The question is which biaxial strain in the (110) plane gives Ba2ZrTiO6 (Fm-3m) an in-plane stress of −5.518 GPa, allowing a deviation of 0.600 GPa. I answer it with VASP 6.6.1, at the PBEsol level. Calculations can be done at -1.6, -0.8, +0.8 and +1.6 % and at no other settings.

Beginning with −0.8 %, I get −2.852 GPa. Because more stretching needs more tensile stress, a value that is too high tells me which side to search. I choose −1.6 % and obtain −5.911 GPa. This is within the tolerance, so I stop here.